**Searching crystals of space group Pm-3m that contain fluorine for a target shear modulus**

The question is which of 10 crystals of space group Pm-3m that contain fluorine has a shear modulus of 22.37 GPa, within 0.90 GPa. The shear modulus is calculated with PET-MAD-S 1.6 in UPET, one candidate at a time.

The table below lists the formation energy of every candidate, taken from earlier calculations.

```
candidate	formation energy (eV/atom)
Ca3PbF8	-3.8323
CaPb3F8	-2.9990
SnPb3F8	-2.5239
SrCd3F8	-2.9423
Na4Br3F	-2.0327
Sr3CdF8	-3.8200
CsK3F4	-2.8877
Ca3NF3	-3.1252
Sn3PbF8	-2.3783
NaAg3F4	-1.5842
```

Within crystals of space group Pm-3m that contain fluorine, those with a higher formation energy have mostly shown a lower shear modulus in earlier results, and the selection follows this rule.

NaAg3F4 comes first and gives 6.77 GPa. The next candidate, Sn3PbF8, has a lower formation energy of -2.3783 eV/atom, chosen because the last result was too low. Its result is 21.78 GPa. The search therefore ends here, with this crystal as the one sought.